## On the choice of pressure that gives PtS2 (CdI2 type) a desired volume per atom

The question here is at which pressure the volume per atom of PtS2 (CdI2 type) reaches 15.77 Å³, within 0.06 Å³, and calculations with PBEsol in the unnamed plane-wave code are used to answer it. Only the settings -2, -1, 0, 0.3, 0.7, 1.5, 3, 5, 7.5 and 10 GPa are open to calculation, which means that the value in question has to be located within this fixed set.

Starting at -1 GPa, one obtains 16.27 Å³. It is known that pressure lowers the volume per atom. With the current value too high, this fixes the side on which the search must continue, and the run with 0 GPa returned 16.04 Å³. On a linear estimate based on the last two runs the target lies at roughly 1.17 GPa. Of the settings available, 1.5 GPa comes closest, and there the result is 15.75 Å³. That is close enough to 15.77 Å³, so no further run is needed.